The aim of this search is to find which of 11 films that contain cadmium has a surface energy of 1.14 J/m², within 0.04 J/m². The surface energy is calculated for one candidate at a time with PBEsol in Quantum ESPRESSO 7.5. The candidates and their mean nearest-neighbour distances, as known from earlier calculations, are summarised below.

```
candidate	crystal structure	film	mean nearest-neighbour distance (Å)
Cd2HgTe2Se(11-20)	P3m1	9.0 Å	2.687
CdS2(001)	Pa-3	15.7 Å	2.267
CdTiO3(10-11)	R-3	8.7 Å	1.907
Mg2CdO3(010)	Immm	8.9 Å	2.141
La2CdSnO6(001)	P2_1/c	9.0 Å	2.126
CdIr4(10-11)	R-3m	4.7 Å	2.561
CdAs2O6(11-20)	P-31m	9.8 Å	1.847
CdPbSeS(11-20)	R3m	4.1 Å	2.568
Cd2SeS(110)	P4/mmm	5.5 Å	2.654
Cd4HgO5(001)	I4/m	7.1 Å	2.322
HgCdTe2(110)	Pmc2_1	11.9 Å	2.775
```

For films that contain cadmium, a larger mean nearest-neighbour distance has mostly been accompanied by a lower surface energy in earlier results. This relation is used to direct the search. The search started from CdS2(001), for which the calculated surface energy is 0.31 J/m². Since the value falls short of the target, the next candidate was chosen with a smaller mean nearest-neighbour distance. This is CdAs2O6(11-20), at 1.847 Å, and the result was 1.12 J/m². The result matches the target of 1.14 J/m², so this is the crystal that was looked for.